It is to be determined at which biaxial strain in the (001) plane a band gap of 0.55 eV ± 0.02 eV is obtained for Ge4Se3S (Pm). vdW-DF-cx calculations are run in Quantum ESPRESSO for this. All structures had been relaxed beforehand, with rev-vdW-DF2. Only the settings -1, -0.5, 0, +0.5 and +1 % can be used for the runs.

The first run is made at 0 %, and 0.76 eV is obtained. Too high a value is found, but one run does not show the direction. A second run at +0.5 % gives 0.85 eV. A straight line through the last two runs reaches the target at about -1.17 %. The nearest available setting, -1 %, gives 0.56 eV. With this, the target of 0.55 eV is met within the tolerance, and the search is ended.